Finding the biaxial strain in the (0001) plane that gives Mg5Hg3SeS7 (P3m1) a target density

I wanted to find the biaxial strain in the (0001) plane at which the density of Mg5Hg3SeS7 (P3m1) reaches 4.169 g/cm³, within 0.009 g/cm³, using SevenNet-l3i5 calculations in SevenNet. My runs are restricted to a fixed set of settings, namely -2, -1, 0, +1 and +2 %.

Starting point: -1 %, result 4.302 g/cm³. The value so far is too high. Since stretching a crystal usually lowers its density, I moved to +1 %, which gave 4.208 g/cm³. From a straight line through the last two runs I expected the target near +1.8 %. The run at +2 %, the nearest setting, gave 4.163 g/cm³. The result lies within the tolerance of the target, so no further runs are needed.